### Finding the biaxial strain in the (001) plane that gives Cs2AlGaS4 (C2) a chosen minimum direct gap

The question here is at which biaxial strain in the (001) plane the minimum direct gap of Cs2AlGaS4 (C2) reaches 3.756 eV, to within 0.009 eV. We answer it with r2SCAN calculations in VASP. Only a fixed set of settings is available for the runs, namely -2.4, -1.2, 0, +1.2 and +2.4 %.

At -2.4 %, the starting point, the calculation yields 3.900 eV. We started at the edge of the range of settings. That result was too high, which left only the settings on one side as candidates. Of these, 0 % came next, with a result of 3.805 eV.

A linear estimate from the last two runs puts the target at roughly +1.2 %. The nearest setting available is +1.2 %, and the run there yields 3.758 eV. This meets the target: at +1.2 %, the value is 3.758 eV. The search took three runs.

All runs mentioned so far appear below, listed in the order they were made.

```
strain (%)  minimum direct gap (eV)
-2.4                          3.900
0                             3.805
1.2                           3.758
```